The mean nearest-neighbour distance of Bi4Te3S3 (R3m) depends on the biaxial strain in the (0001) plane. Using PBE+D3(BJ) in CP2K, we search for the setting that brings it to 2.973 Å, within 0.001 Å. Only the settings -0.5, 0, +0.5 and +1 % can be used in the calculations.

At −0.5 %, the calculation yields 2.960 Å. Because the current value is too low and stretching a crystal usually moves its atoms apart, the setting is moved accordingly. The run at +0.5 % gives 2.969 Å.

From the last two runs, a linear estimate gives about +0.94 %. The next run is made at +1 %, the setting closest to it, with the result 2.973 Å. Since this is within the tolerance, the search is complete.